This section describes a search among 13 crystals of space group P3m1 for a minimum optical phonon frequency of 89 cm⁻¹ (tolerance 5 cm⁻¹). Candidates were calculated sequentially with PET-OMat-S in UPET 0.3.1.

The bulk modulus of each candidate, as known from earlier calculations, is listed in the table below.

```
candidate,bulk modulus (GPa)
Cu6TeS5,76.07
Mg8Te3Se4S,40.03
Cd5HgSe4S2,46.43
MnCo6Ni5,161.08
Zn2CdCuO4,114.45
Hg3TeS2,40.83
VMnSbAs,67.45
Co2Pt2SiGe,156.88
Mg3Zn2CdS6,57.83
GaIn2Sb2N,45.78
TiWN,237.41
Ni2AgRh,163.59
TaRuCN,243.34
```

Among crystals of space group P3m1, a higher bulk modulus has in earlier results mostly gone with a higher minimum optical phonon frequency. The selection of candidates was guided accordingly.

The first calculation, for Mg8Te3Se4S, yields a minimum optical phonon frequency of 19 cm⁻¹.

This is too low, so a crystal with a higher bulk modulus was chosen next: Co2Pt2SiGe, with a bulk modulus of 156.88 GPa. It gives 92 cm⁻¹.

This is the crystal sought, identified after two runs.